We searched for the biaxial strain in the (001) plane at which IrSn4 (Ccce) had an in-plane stress of 0.87 GPa, allowing a deviation of 0.20 GPa. All runs used PBEsol in VASP. We restricted ourselves to -1.5, -0.75, +0.75 and +1.5 %, because no calculations could be carried out at any other setting.

Our first run was at -0.75 %. It gave -1.23 GPa.

We were too low at this stage. Since more stretching needs more tensile stress, we moved to +0.75 %, on the side that should correct this. That run gave 0.49 GPa.

We had moved the right way but not far enough. The next run, further on at +1.5 %, gave 1.38 GPa.

The results for +0.75 % and +1.5 % lay on either side of the target of 0.87 GPa, but each was outside the tolerance. Because +0.75 % and +1.5 % were adjacent settings, the search stopped here. The nearest result came from +0.75 %, at 0.49 GPa. Interpolating linearly, we found that the target would be met at about +1.07 %.